## Finding the strain along [001] under uniaxial stress that gives LuVO4 (I4_1/amd) its desired minimum direct gap

Calculations with DD-r2SCANH, performed in the unnamed plane-wave code, are used to locate the strain along [001] under uniaxial stress at which LuVO4 (I4_1/amd) has a minimum direct gap of 5.362 eV, within 0.007 eV. The atomic positions and cell shapes come from a prior relaxation at the r2SCAN level. Calculations are available only at the following settings: -1.2, 0, +1.2 and +2.4 %.

The first run, at 0 %, gives 5.455 eV. Too high, then, though one run cannot tell which way to adjust. A second run at +2.4 % produces 5.365 eV. With this result inside the tolerance, the search is complete after two runs.